For WS2 (single layer), the biaxial strain in its plane required to bring the film height to 3.11 Å, within 0.01 Å, was established by a series of PBEsol calculations with GPAW. The available settings are restricted to 0, +1, +2 and +4 %.

The first calculation, performed at 0 %, yielded 3.14 Å. The first run sat at the edge of the available settings and exceeded the target. The search therefore moved inward to +1 %, where the result was 3.11 Å. With this value, the target is reproduced within the tolerance, and the search was terminated.